I look for the strain along [0001] under uniaxial stress that gives ZnSe (wurtzite) a volume per atom of 23.704 Å³, within 0.020 Å³. Method: MACE-MPA-0, run in MACE 0.3.16. Runs are possible at -0.8, 0, +0.8 and +1.6 % only.

Starting point 0 %. Result: 23.807 Å³.

So far the result is too high. I know that stretching a crystal usually gives it more volume. That points to -0.8 %, and there I got 23.708 Å³.

This is within tolerance: 23.708 Å³ at -0.8 %, after two runs.